Target: a density of 9.806 g/cm³, within 0.200 g/cm³. Candidates: 12 crystals of space group P-3m1. Method: PBE in VASP, one candidate per run.

For guidance, the mean atomic mass of each candidate is given here.

```
candidate     mean atomic mass (u)
AlIn2P3                         58
Ni3Ag2Au                        98
K3Cr2CuO8                       29
CrFeS2                          43
MgHfCu2O4                       49
Co2Ru3                          84
CaZn2P2                         47
In2AgSn                        114
Zr2NbN3                         53
Cs3ScV2O8                       48
HfNb2CN2                        67
BaSr2MgSi2O8                    37
```

In earlier results for crystals of space group P-3m1, those with a higher mean atomic mass mostly have a higher density. The choice of candidate follows this trend.

The first run, on Co2Ru3, yields 10.154 g/cm³.

Since the result lies above the target, HfNb2CN2 comes next, with a lower mean atomic mass of 67 u. Its value is 9.902 g/cm³.

This crystal fits the target, and no further candidates are needed.